For Y2CuAuSb4 (P-4m2), the biaxial strain in the (001) plane is sought at which the mean nearest-neighbour distance comes to 2.989 Å (within 0.002 Å). Calculations with PET-MAD-S 1.6 in UPET were used for this. It should be kept in mind that calculations are possible at 0, +1, +2 and +3 % and at no other settings.

The initial run was done at 0 % and yields 2.942 Å. The value so far is too low. Since stretching a crystal usually moves its atoms apart, the next run uses +2 %, which gives 2.971 Å. A straight line through the last two runs reaches the target at about +3.2 %. The nearest available setting is +3 %, which gives 2.989 Å. The result is close enough to the target of 2.989 Å, and three runs were needed in total.